### How to screen crystals of two elements for a target band gap

Here we look for a crystal with a band gap of 8.2 eV, within 0.3 eV, among 14 crystals of two elements. One candidate at a time is calculated with PBE0 using VASP. The structures used here were relaxed beforehand with a different method, PBE.

The following table shows the mean atomic mass of each candidate, known in advance.

| candidate | structure | mean atomic mass (u) |
|---|---|---|
| MgF2 | rutile | 21 |
| GeC | wurtzite | 42 |
| In2O3 | P-3m1 | 56 |
| PbSe | zinc blende | 143 |
| SiO2 | C222_1 | 20 |
| SiC | P3m1 | 20 |
| AlSb | wurtzite | 74 |
| YN | rock salt | 51 |
| SiGe | zinc blende | 50 |
| Si3N4 | I-43d | 20 |
| SiC | zinc blende | 20 |
| TiC | P6_3mc | 30 |
| WO3 | P6/mmm | 58 |
| TiO2 | P4_2/nmc | 27 |

What do earlier results for crystals of two elements tell us? Mostly, a higher mean atomic mass goes together with a smaller band gap, and we will let this guide the choice.

1. The first candidate is AlSb, and its band gap comes out as 2.3 eV.
2. Because the result is too low, we choose SiO2, whose mean atomic mass of 20 u is lower. Its result is 8.1 eV.

Here we have found the crystal we wanted, after two runs.